A target density among crystals of two elements

Which of 14 crystals of two elements has a density of 11.6 g/cm³, within 0.3 g/cm³? We calculate the density for one candidate at a time with LAK in VASP.

The mean atomic mass of every candidate is known in advance. It is listed below.

| candidate | structure | mean atomic mass (u) |
|---|---|---|
| PbSe | rock salt | 143.09 |
| MgSi | Cmcm | 26.20 |
| BAs | zinc blende | 42.87 |
| GaP | wurtzite | 50.35 |
| ZnS | zinc blende | 48.72 |
| BN | zinc blende | 12.41 |
| ZnSe | zinc blende | 72.18 |
| TiSe | zinc blende | 63.42 |
| PdGe | CsCl type | 89.53 |
| NiTc | WC type | 77.85 |
| TaCo3 | Cu3Au type | 89.44 |
| GaN | wurtzite | 41.87 |
| HfCo | CsCl type | 118.71 |
| HfOs | CsCl type | 184.36 |

Among crystals of two elements, those with a higher mean atomic mass mostly have a higher density, according to earlier results. The search follows this.

The first calculation, for BAs, gives a density of 5.1 g/cm³. The result falls short of the target, so a higher mean atomic mass is needed. HfCo has 118.71 u and gives 11.8 g/cm³. That matches the target of 11.6 g/cm³. The search ends here.